The question is which pressure gives YC2 (I4/mmm) a volume per atom of 12.35 Å³, within 0.05 Å³. It is answered by calculations with PBEsol, carried out in the unnamed plane-wave code. Calculations are available only at the following settings: 0, 3, 6 and 12 GPa.

Starting at 6 GPa, the result is 12.86 Å³.
It is known that pressure lowers the volume per atom. With the current value too high, the next run therefore uses 12 GPa and returns 12.37 Å³.
As this falls within the tolerance, the search is complete.